We asked at which biaxial strain in the (001) plane the strain normal to the plane of MgZnO2 (P4/mmm) reaches −2.02 %, to within 0.20 %, and answered this with vdW-DF-cx calculations in SIESTA 5.4.2. Runs could be performed only at -3, -1.5, +1.5 and +3 %.

At −1.5 %, the first calculation yields 1.24 %. At this point the value is too high. It is known that a crystal that is stretched in a plane usually gets thinner across it. Following this, we chose +3 %, which gives −2.04 %. This is within the tolerance, so the search is complete. If one interpolates between the runs, −2.02 % is reached exactly at roughly +2.97 %.